Among 12 crystals that contain lutetium, a crystal with a density of states near the Fermi level of 0.355 states/eV per atom, within 0.030 states/eV per atom, is sought. Candidates are calculated one after the other with PBEsol in CP2K.

The following table lists the volume per atom of the candidates, taken from earlier calculations.

\begin{tabular}{lrr}
\hline
candidate & structure & volume per atom (Å³) \\
\hline
LuAgSi & P-62m & 18.505 \\
LuIn3 & Cu3Au type & 23.308 \\
LuPd2Sb & Heusler & 18.670 \\
Lu2AgGe2 & P4/mbm & 20.086 \\
LuAg2 & I4/mmm & 19.671 \\
Lu2MgC2 & P-3m1 & 14.759 \\
Lu2Y2O & P4/mmm & 22.366 \\
LuAl3 & Cu3Au type & 18.037 \\
LuH2 & fluorite & 10.100 \\
LuAlNiRe & F-43m & 15.392 \\
LuB6 & Pm-3m & 9.591 \\
LuZn & CsCl type & 20.280 \\
\hline
\end{tabular}

For crystals that contain lutetium, it is known from earlier results that a larger volume per atom mostly goes with a higher density of states near the Fermi level. Candidates are chosen with this in mind.

A first calculation was made for LuB6, giving 0.116 states/eV per atom. To bring the result up, a candidate with a larger volume per atom is needed. The next calculation is for Lu2MgC2, with a volume per atom of 14.759 Å³, and gives 0.051 states/eV per atom. With Lu2MgC2, the result moved in the wrong direction, contrary to the rule of thumb. The volume per atom alone is evidently not decisive, and the search was carried on. Since the result was too low, LuAgSi was chosen next for its larger volume per atom of 18.505 Å³. A value of 0.152 states/eV per atom was obtained. The value is too low. The search moves to a larger volume per atom. For LuZn, with 20.280 Å³, the result is 0.832 states/eV per atom. From a straight line through the last two points, the target is expected at a volume per atom of about 19.035 Å³. The run was made for LuPd2Sb, whose volume per atom of 18.670 Å³ is closest, giving 0.285 states/eV per atom. According to a straight line through the last two results, a volume per atom of about 18.876 Å³ is needed. The nearest remaining candidate, LuAg2 (19.671 Å³), gave 0.361 states/eV per atom. This crystal is therefore taken to be the one sought, and the search is concluded after six runs.